At which pressure does the density of Al2SbP (P-4m2) come to 3.51 g/cm³, within 0.01 g/cm³? I settle this with PBE calculations in GPAW. The set of settings I can compute is fixed to 0, 1, 2 and 4 GPa, and no other setting can be checked.

At 0 GPa, the first calculation yields 3.41 g/cm³. So far the value is too low. It is known that pressure raises the density. I therefore choose 2 GPa as the next setting and obtain 3.51 g/cm³. That meets the target of 3.51 g/cm³ within the tolerance, and the search ends after two runs.